### Biaxial strain in the (001) plane as a control parameter for the density of Ga3Sb2As (I-4m2)

We want to find the biaxial strain in the (001) plane at which Ga3Sb2As (I-4m2) has a density of 5.55 g/cm³, to within 0.02 g/cm³. The calculations are done with LDA in CP2K. No settings other than -3, -1.5, 0, +1.5 and +3 % can be used for a run.

The first run, at 0 %, gives 5.64 g/cm³.

Known from physics: stretching a crystal usually lowers its density. With the current value too high, the search moves to +3 % and obtains 5.47 g/cm³.

The last two runs, joined by a straight line, point to roughly +1.6 %. At +1.5 %, the nearest setting available, the result is 5.55 g/cm³.

With this, the target of 5.55 g/cm³ is met within the tolerance, and the search stops.